Among 16 crystals with the zinc-blende structure, I looked for one with a cohesive energy of 2.365 eV/atom, within 0.100 eV/atom. I calculated the cohesive energy with Hartree-Fock in VASP 6.6.1, one candidate at a time. The structures used here had already been relaxed with AFQMC. For all candidates the mean atomic mass was known beforehand, as listed here.

```
candidate  mean atomic mass (u)
SiGe                      50.36
MgSe                      51.64
GaAs                      72.32
MgO                       20.15
GaSb                      95.74
CdSe                      95.69
CdTe                     120.00
AlN                       20.49
BP                        20.89
BeTe                      68.31
GaP                       50.35
AlAs                      50.95
ZnS                       48.72
BAs                       42.87
GeC                       42.32
BN                        12.41
```

Earlier results show that, among crystals with the zinc-blende structure, a higher mean atomic mass mostly goes with a lower cohesive energy. This guided which candidate I tried next.

I started with GaSb, whose cohesive energy came out as 1.404 eV/atom. Since the result was too low, the next candidate needed a lower mean atomic mass. I chose BeTe, with 68.31 u, and got 2.283 eV/atom. That matches the target of 2.365 eV/atom within the tolerance, which makes this crystal the one sought. The search took two runs.